This protocol describes a search for the pressure at which the change in volume per atom of Sn3Se4S2 (R3) equals −5.21 % within 0.20 %. All runs use PBE+D3(BJ) in VASP. Each run must use one of the settings 0.5, 1, 1.5 and 2 GPa. Other settings are not available.

The starting point is 1.5 GPa, with a result of −4.23 %. That is too high. With one run we cannot tell which way to go, so a second run is made at 1 GPa. It gives −3.02 %. Drawing a straight line through the last two results, we expect the target near 1.90 GPa. The closest setting we can use is 2 GPa. It gives −5.31 %. The result is within the tolerance, which completes the search. In total we made three runs.

The table below lists every run described above, in the order in which it was made.

```
pressure (GPa),change in volume (%)
1.5,-4.23
1,-3.02
2,-5.31
```